Strain along [001] under uniaxial stress as a means of fixing the minimum direct gap of ZrTi3O8 (C222)

Target: a minimum direct gap of 2.210 eV ± 0.009 eV for ZrTi3O8 (C222). Parameter varied: strain along [001] under uniaxial stress. Method: PBEsol, Quantum ESPRESSO. The available settings are limited to -3, -1.5, 0, +1.5 and +3 %, and each run uses one of these.

At 0 % the first result is 2.262 eV. The result lies above the target. A single run cannot indicate the direction of change, so a second is made at +3 %, returning 2.163 eV. A straight line through the last two runs reaches the target at about +1.6 %. The nearest available setting is +1.5 %, which gives 2.215 eV. This is within the tolerance, and the search ends.